Fermi velocity among crystals of space group P4/mmm

Among 8 crystals of space group P4/mmm, one is sought whose Fermi velocity equals 4.654 ×10⁵ m/s, to within 0.300 ×10⁵ m/s. Candidates are calculated one after another with PBE+D3, using CP2K 2026.2.

The mean nearest-neighbour distances of the candidates are known from previous calculations and are given below.

| candidate | mean nearest-neighbour distance (Å) |
|---|---|
| GaAlAs2 | 2.6546 |
| PbBi | 3.5022 |
| MgCuPBr | 2.6050 |
| InAs | 2.8749 |
| GaAlP2 | 2.5402 |
| MgCuPI | 2.7415 |
| GaAlSb2 | 2.8700 |
| MgCuPCl | 2.4687 |

Prior results for crystals of space group P4/mmm suggest that the Fermi velocity is mostly higher where the mean nearest-neighbour distance is larger, and the search makes use of this relation.

The search begins with PbBi, for which the calculation gives 11.905 ×10⁵ m/s. Since the value exceeds the target, the search turns to a crystal with a smaller mean nearest-neighbour distance, namely MgCuPI (2.7415 Å). The result is 4.561 ×10⁵ m/s. This crystal is therefore the one sought, and the search concludes.